Calculations with PBEsol in the unnamed code were used to find the strain along [0001] under uniaxial stress that brings the basal-plane product of resistivity and mean free path of Lu (hcp) to 13.382 ×10⁻¹⁶ Ω m² within 0.009 ×10⁻¹⁶ Ω m². Within this data set, the setting takes the values -2, -1, 0, +1 and +2 % only.

The initial calculation at 0 % yields 13.462 ×10⁻¹⁶ Ω m². This is above the target. A single run does not show which direction to take, so a second run was made at +1 %, giving 13.384 ×10⁻¹⁶ Ω m². This meets the target within the tolerance, so the search terminates.